To find a crystal with a band gap of 2.25 eV (within 0.09 eV) among 8 crystals of space group R-3m, I ran LDA calculations in Quantum ESPRESSO, one candidate after another. The crystal structures themselves come from an earlier relaxation with PBE+D3(BJ). The mean atomic mass of every candidate is already known and is listed below.

```
candidate   mean atomic mass (u)
MgAl2Se2S2                  42.9
ZnCl2                       45.4
Au4C3                      117.7
Sb2Te3                     125.3
CdPtBr6                     98.4
PtTe                       161.3
Ta2SiS2                     90.8
CdPtF6                      52.7
```

Within crystals of space group R-3m, earlier results point to a smaller band gap for those with a higher mean atomic mass in most cases, so I used that as a guide.

First up was CdPtBr6, at 0.88 eV.

Too low, so I moved to a crystal with a lower mean atomic mass, namely CdPtF6 (52.7 u), which gave 2.19 eV.

So this is the crystal in question, and the search ended after two runs.